Calculations with r2SCAN in VASP are used to find the biaxial strain in the (0001) plane at which AlGa2InSb4 (R3m) has an in-plane stress of 3.1 GPa. A deviation of up to 0.3 GPa is accepted. A run can be set up at -3, -1.5, +1.5 and +3 %, but not at any other setting.

Starting at +1.5 %, the calculation gives 1.6 GPa. So far the result is too low. It is known that more stretching needs more tensile stress. This points to +3 % as the next setting, which gives 3.0 GPa. That meets the target within the tolerance, so the search finishes with two runs.